Searching films that contain oxygen for a chosen ionisation energy

Using revPBE in SIESTA, we calculate the ionisation energy of 13 films that contain oxygen one at a time until one reaches 3.323 eV, within 0.200 eV. The calculations start from crystal structures that PBEsol has already relaxed. The next table collects the band gap for each candidate, as found in earlier calculations.

| candidate | crystal structure | film | band gap (eV) |
|---|---|---|---|
| LuYO3(11-20) | P3m1 | 5.4 Å | 2.6 |
| CaFeSO(11-20) | P6_3mc | 5.6 Å | 0.3 |
| Sr2HfSnO6(100) | I4/m | 5.7 Å | 3.1 |
| SiGeO4(001) | P-42_1m | 5.6 Å | 2.8 |
| MgSiO3(001) | C2/m | 16.5 Å | 2.9 |
| Ca2CuO3(010) | Immm | 7.6 Å | 0.6 |
| HfO2(100) | P4_2/nmc | 5.3 Å | 2.7 |
| La2MgTiO6(010) | P2_1/c | 11.1 Å | 3.0 |
| TiGe2O6(001) | C2 | 17.3 Å | 3.6 |
| TiWO4(100) | Imm2 | 4.0 Å | 0.4 |
| SnO2(001) | rutile | 8.0 Å | 0.5 |
| ZrZnO3(11-20) | R3c | 7.9 Å | 3.5 |
| Y3AlO6(010) | Cm | 6.9 Å | 3.4 |

Among films that contain oxygen, a larger band gap mostly goes with a higher ionisation energy, according to earlier results. This guides our next pick.

We begin the search with Sr2HfSnO6(100) and obtain 4.846 eV. Since the value lies above the target, we move to a smaller band gap and take LuYO3(11-20), at 2.6 eV. It yields 3.404 eV. This crystal meets the requirement, and we end the search.